This section looks for the strain along [010] under uniaxial stress at which the volume per atom of ZnBe3O4 (Amm2) is 8.722 Å³, within 0.006 Å³. All runs use MACE-MPA-0 in MACE. The accessible settings are limited to 0, +0.75, +1.5 and +2.25 %, and no intermediate values can be run.

Starting at 0 %, the result is 8.652 Å³. Physically, stretching a crystal usually gives it more volume. The value so far being too low, the next run uses +1.5 % and produces 8.725 Å³. This meets the target of 8.722 Å³ within the tolerance, and no further runs are needed after two runs. By interpolation, the setting for exactly 8.722 Å³ is about +1.438 %.